This entry determines, by PBE calculations in the unnamed plane-wave code, the isotropic strain at which CdSe (zinc blende) attains a pressure of 3.2 GPa within 0.7 GPa. The available settings are limited to -3.15, -1.38, -0.59, +0.56 and +1.24 %. No other settings can be run.

At -1.38 % the result is 2.0 GPa.

The value so far is too low. Since compressing the lattice raises the pressure, I move to -3.15 %, which gives 5.4 GPa. I end the search without a match. Between -3.15 % and -1.38 %, two neighbouring settings, the result passes 3.2 GPa, yet both fall outside the tolerance. Of the two, -1.38 % comes closest with 2.0 GPa. Interpolating linearly, I place the target at about -2.00 %.